CuRh (Pmma): adjusting strain along [010] under uniaxial stress to reach a set maximum atomic spin moment

At what strain along [010] under uniaxial stress does CuRh (Pmma) have a maximum atomic spin moment of 0.586 μB, within 0.005 μB? PBEsol runs in FLEUR are used to find out. All crystals were relaxed with PBE first. The available settings are -2.4, -1.2, 0, +1.2 and +2.4 %, and nothing in between can be run.

Starting at 0 % yields 0.608 μB. Too high so far. With a single point the direction is unknown, so -2.4 % is tried next, giving 0.548 μB. Drawing a straight line through the last two results puts the target at about -0.9 %. The run at -1.2 %, the nearest setting, gives 0.588 μB. That is within the tolerance of the target, so the search ends.